# Transverse speed of sound as a selection criterion for crystals that contain tantalum

Which of 14 crystals that contain tantalum has a transverse speed of sound of 2.138 km/s, within 0.080 km/s? The transverse speed of sound is calculated with PET-OMat-S in UPET, one candidate at a time. The following table gives the known mean atomic mass of every candidate.

```
candidate	structure	mean atomic mass (u)
Ti2TaCo3	Cm	76
TaNbMo2	Imm2	116
TaNbMo2C2	P3m1	82
TaVC2	I4_1/amd	64
TaNb4W2Mo3	Amm2	121
HfTaB4	Immm	67
TaRh6W	P4/mmm	123
TaCd3	Cu3Au type	130
TiTa2C2	R-3m	87
TiTa3B4	Pm-3m	79
Ta3Nb4W2Mo	Amm2	138
TaWMoN3	R3	84
TiTaIrMo	F-43m	129
TaNb3P2N2	Pm	69
```

For crystals that contain tantalum, earlier results suggest that a higher mean atomic mass usually comes with a lower transverse speed of sound, so the choice follows that trend.

1. For HfTaB4, chosen first, the result is 4.416 km/s.
2. The last value is too high. Choosing a higher mean atomic mass leads to Ta3Nb4W2Mo, with a mean atomic mass of 138 u, which gives 1.882 km/s.
3. A straight line through the last two results puts the target at a mean atomic mass of about 131 u. Of the remaining candidates, TaCd3 comes nearest (130 u) and gives 2.074 km/s.

With a result this close to 2.138 km/s, this crystal is the one looked for, and the search is complete.